The mean nearest-neighbour distance of Sr2MgOsO6 (Fm-3m) was to be brought to 2.1210 Å, within 0.0010 Å, by choosing the shear strain between [110] and [001]. Each run used PET-OMat-S in UPET 0.3.1. Runs were possible only at 0, +2.25, +4.5 and +6.75 %.

The first run, at +4.5 %, gave 2.1115 Å. One run below the target left the direction open, so the next was made at +2.25 %. It gave 2.1184 Å. The value approached the target without reaching it, so 0 % was tried next. It returned 2.1238 Å. The target, 2.1210 Å, was bracketed by 0 % and +2.25 % but not reached within the tolerance by either. Of the two, +2.25 % was closer and gave 2.1184 Å. On a straight line between the results, the target fell at about +1.2 %.